**Maximum zone-centre phonon frequency without LO shift screening of crystals of space group F-43m against a target value**

Which of 11 crystals of space group F-43m has a maximum zone-centre phonon frequency without LO shift of 323.04 cm⁻¹, within 10.00 cm⁻¹? To answer this, candidates are calculated one after another using PET-OMAD-S in UPET. The candidates and their mean nearest-neighbour distance, as obtained in earlier calculations, are tabulated below.

| candidate | mean nearest-neighbour distance (Å) |
|---|---|
| HfInIrRu | 2.77 |
| Au8S | 2.59 |
| TiAlAgIr | 2.69 |
| AgPd2Sn | 2.77 |
| LiCd2Ge | 2.92 |
| TiAlWMo | 2.71 |
| TiAl2Ru | 2.65 |
| Li2CuSn | 2.69 |
| ZrAl2Ru | 2.74 |
| Hf5SiN8 | 2.00 |
| CsKLaAgCl6 | 2.89 |

The choice is guided by earlier results for crystals of space group F-43m, in which a larger mean nearest-neighbour distance usually accompanies a lower maximum zone-centre phonon frequency without LO shift.

TiAlWMo is taken first, and its maximum zone-centre phonon frequency without LO shift is 339.08 cm⁻¹.

This is too high, so a crystal with a larger mean nearest-neighbour distance comes next: ZrAl2Ru, whose mean nearest-neighbour distance is 2.74 Å. It gives 319.89 cm⁻¹.

This meets the target of 323.04 cm⁻¹ to within tolerance, and the search among the crystals ends.